Question: which share of In replaced by Al gives In5Sb2As3 (Cm) a lattice parameter c of 10.8411 Å, within 0.0300 Å? It is answered by runs with PBEsol in Quantum ESPRESSO 7.5. Runs can be done only at 0, 20, 60, 80 and 100 %.

At 80 %, the first run gives 10.2927 Å. One run cannot tell which way raises the value, so the next is at 60 %. It gives 10.4090 Å. Right direction, too short a step: 20 % is tried next and gives 10.7113 Å. Next comes 0 %, the available setting nearest to 3 %, where a straight line through the last two runs reaches the target. It gives 10.8359 Å. Since this lies within the tolerance of the target value, no further runs are needed.

Listed below, in order of execution, are the runs described so far.

| share replaced (%) | c (Å) |
|---|---|
| 80 | 10.2927 |
| 60 | 10.4090 |
| 20 | 10.7113 |
| 0 | 10.8359 |